Target: an elastic constant C13 of 29.52 GPa, within 4.00 GPa, among 10 crystals of three elements. Candidates are calculated sequentially with PBEsol in the unnamed plane-wave code. The candidates and their volume per atom, as found in earlier calculations, are as follows.

| candidate | structure | volume per atom (Å³) |
|---|---|---|
| TiCo6W | P-6m2 | 11.06 |
| ScInN2 | P4/mmm | 11.90 |
| ThGa2C | R-3m | 18.57 |
| MgZr2Ti | P4/mmm | 20.90 |
| NaHgP | P6_3mc | 25.27 |
| Ca2Ti2O5 | P4/mmm | 11.90 |
| ScAgS2 | P3m1 | 20.05 |
| Ti3Co4Cu | R-3m | 11.97 |
| MgGa2Se4 | I-4 | 24.95 |
| ZrHf3N4 | P-6m2 | 11.51 |

Earlier results for crystals of three elements show that those with a larger volume per atom mostly have a lower elastic constant C13, and this guides the choice of the next candidate.

1. The search starts with Ti3Co4Cu. Its elastic constant C13 comes out at 140.29 GPa.
2. As the value exceeds the target, a crystal with a larger volume per atom is chosen next. This is MgGa2Se4, at 24.95 Å³, and the result is 31.03 GPa.

The value is close enough to 29.52 GPa, so this is the crystal required.